**Screening crystals of space group Pm for a set minimum direct gap**

Candidate by candidate, HSE06@PBE calculations in GPAW 26.7.0 test 13 crystals of space group Pm for a minimum direct gap within 0.1 eV of 1.4 eV. Before these calculations, r2SCAN+D3(BJ) relaxes the crystal structures.

The following table gives the known mean atomic mass of each candidate.

```
candidate    mean atomic mass (u)
Mo2SeS3                        61
BiSb3Te2Se4                   115
Bi3SbTe6                      151
In8Se7S                        94
W2Mo2SeS7                      72
In8Te3Se3S2                   100
Al8Se7S                        50
GeSnSe2S2                      69
Zr4Se7S                        79
Ga8Se7S                        71
WMoSe3S                        91
SnSeS                          77
W4TeSe7                       118
```

The search draws on a trend in earlier results for crystals of space group Pm. Those with a higher mean atomic mass mostly show a smaller minimum direct gap.

We begin with Bi3SbTe6, which gives 0.7 eV. The result falls short. The next candidate, BiSb3Te2Se4, has a lower mean atomic mass of 115 u and yields 0.9 eV. That is too low, so we pick a crystal with a lower mean atomic mass: Zr4Se7S, with 79 u. It gives 1.2 eV. The last two results, joined by a straight line, suggest a mean atomic mass of about 55 u. Among those left, Al8Se7S (50 u) fits best. Its result is 1.9 eV. On a straight line, the target sits at a mean atomic mass around 71 u. We pick Ga8Se7S, whose mean atomic mass of 71 u comes closest, and obtain 1.8 eV. To bring the value down, we try SnSeS, with a mean atomic mass of 77 u, which is higher. It returns 1.6 eV. After six runs, the search ends without a match. The results so far and the rule that guides the search put the mean atomic mass of the wanted crystal between 77 u and 79 u, yet none of the untried candidates falls in that range. The closest result belongs to Zr4Se7S, at 1.2 eV.